Tuning the effective hole mass of KHf2AsO6 (Amm2) by pressure

The question is which pressure brings the effective hole mass of KHf2AsO6 (Amm2) to 1.792 mₑ, within 0.006 mₑ. It is answered by PBEsol calculations carried out with VASP 6.6.1. Runs are available at 0, 3, 6 and 9 GPa and at no intermediate or further settings.

The first calculation is done at 0 GPa and gives 1.839 mₑ.

With the first run at the edge of the range giving too high a value, the search could only move in one direction. 3 GPa was therefore used next and gave 1.804 mₑ.

Continuing in the same direction to 6 GPa gives 1.772 mₑ, as the previous step was too short.

Neither 3 GPa nor 6 GPa gives a result within the tolerance, although 1.792 mₑ lies between the two, and no setting lies between them. Of the two, 3 GPa is closer, with 1.804 mₑ. A linear estimate puts the target at about 4.1 GPa.